**Density of crystals that contain cobalt: screening for a target value**

Which of 14 crystals that contain cobalt has a density of 6.323 g/cm³, within 0.300 g/cm³? The density is calculated with RPBE in SIESTA, one candidate at a time.

The candidates are listed with their known mean atomic masses:

| candidate | structure | mean atomic mass (u) |
|---|---|---|
| TaCo2Rh | P4/mmm | 100.4 |
| CoSi | P2_13 | 43.5 |
| HfNbCo4Si4 | Cmmm | 61.9 |
| Al10Co2Cu2Ir | P4mm | 47.1 |
| CoAg2O2 | R-3m | 61.3 |
| LaCo5 | P6/mmm | 72.3 |
| V2Co | antifluorite | 53.6 |
| Zr4Co4Sb3As | P-43m | 86.7 |
| CoPtB2 | I-4m2 | 68.9 |
| Co3Ni3WMo | P-6m2 | 79.1 |
| Zr3CoPd2Ge3 | Amm2 | 84.8 |
| AlCoNiIr | F-43m | 84.2 |
| LiCoO2 | R-3m | 24.5 |
| Nb7Co6 | R-3m | 77.2 |

Among crystals that contain cobalt, earlier results indicate that a higher mean atomic mass mostly goes with a higher density. The choice of candidates was guided by this. Nb7Co6 is calculated first: 8.775 g/cm³. Since the result is too high, V2Co follows, its mean atomic mass being lower at 53.6 u. It gives 6.097 g/cm³. This matches the target within the tolerance, and the search ends with this crystal.